## Screening crystals that contain titanium by formation energy

Of 14 crystals that contain titanium, we looked for one with a formation energy of -2.01 eV/atom to within 0.08 eV/atom, calculating the formation energy with PBE in SIESTA for one candidate at a time. Earlier calculations had given the volume per atom for every candidate, as listed below.

```json
[
  {"candidate": "TiPt", "structure": "CsCl type", "volume per atom (Å³)": 16.02},
  {"candidate": "TiSiGe", "structure": "F222", "volume per atom (Å³)": 15.28},
  {"candidate": "Hf2Ti2CN3", "structure": "Pmm2", "volume per atom (Å³)": 11.01},
  {"candidate": "TiAl2", "structure": "Cmmm", "volume per atom (Å³)": 16.01},
  {"candidate": "Ti2PdRuGe4", "structure": "Pm", "volume per atom (Å³)": 16.68},
  {"candidate": "TiAlW4", "structure": "Cmme", "volume per atom (Å³)": 16.07},
  {"candidate": "Mg2TiSnO6", "structure": "P4/mmm", "volume per atom (Å³)": 12.37},
  {"candidate": "TiMoC", "structure": "I-4m2", "volume per atom (Å³)": 13.05},
  {"candidate": "TiZnCS", "structure": "R3m", "volume per atom (Å³)": 16.96},
  {"candidate": "Ti4VC5", "structure": "R-3m", "volume per atom (Å³)": 9.95},
  {"candidate": "Zr2TiNiSi4", "structure": "Pm", "volume per atom (Å³)": 15.69},
  {"candidate": "TiCu4S4", "structure": "I-42m", "volume per atom (Å³)": 17.96},
  {"candidate": "Hf3TiO8", "structure": "P-4m2", "volume per atom (Å³)": 11.08},
  {"candidate": "Hf2TiWN4", "structure": "P2/m", "volume per atom (Å³)": 10.90}
]
```

In earlier results for crystals that contain titanium, the formation energy was mostly higher when the volume per atom was larger. The candidates were chosen with this in mind.

We started with TiPt, which gave -0.81 eV/atom. To bring the value down, we picked Mg2TiSnO6, with a smaller volume per atom of 12.37 Å³, and obtained -2.06 eV/atom. With this result the crystal was identified, and the search was complete.